Among 13 crystals of space group R-3c, a crystal with a Young's modulus of 224 GPa, within 7 GPa, is sought. Candidates are calculated one after the other with PBEsol in VASP 6.6.1.

Values of formation energy from earlier calculations are given below for each candidate.

\begin{tabular}{lr}
\hline
candidate & formation energy (eV/atom) \\
\hline
ZnGeO3 & -1.44 \\
AlH3 & -0.03 \\
Ga2Se3 & -0.42 \\
NaS3N & 0.02 \\
Sc2O3 & -3.63 \\
LiAsO3 & -1.39 \\
Ga2S3 & -0.57 \\
TeO3 & -0.94 \\
In2O3 & -1.66 \\
CaCS3 & -0.61 \\
ZrHgS3 & -0.90 \\
Al2S3 & -1.10 \\
AlInO3 & -2.33 \\
\hline
\end{tabular}

The selection is guided by a trend seen in earlier results for crystals of space group R-3c: where the formation energy is higher, the Young's modulus is mostly lower. A first calculation was made for LiAsO3, giving 64 GPa. To bring the result up, a candidate with a lower formation energy is needed. The next calculation is for Sc2O3, with a formation energy of -3.63 eV/atom, and gives 219 GPa. This is the crystal that was looked for, and no further candidates are examined. In total, two runs were required.